The share of Zn replaced by Hg at which ZnS (zinc blende) attains a density of 7.38 g/cm³, within 0.20 g/cm³, is sought through calculations with r2SCAN in VASP 6.6.1. Results are available solely for 0, 25, 50, 75 and 100 %.

Run one, at 75 %, gives 6.79 g/cm³. To learn which way raises the value, which is too low, a second run at 100 % follows, with 7.38 g/cm³. The target of 7.38 g/cm³ is thus met within the tolerance.